Calculations with PBE in the unnamed plane-wave code were used to determine at which biaxial strain in the plane normal to [001] the band gap of LiF (rock salt) comes to 8.61 eV, within 0.02 eV. Runs are available at -2.5, -2, -1.5, -0.5, 0, +1, +1.5, +2, +2.5 and +3 % and at no other settings, which means the setting in question can only be one of these.

Starting at 0 %, the calculation gives 8.83 eV. Since the value is too high and one run cannot indicate the direction, a second calculation is carried out at +2 %, with a result of 8.60 eV. That is close enough to 8.61 eV to fall within the tolerance, and no further runs were needed.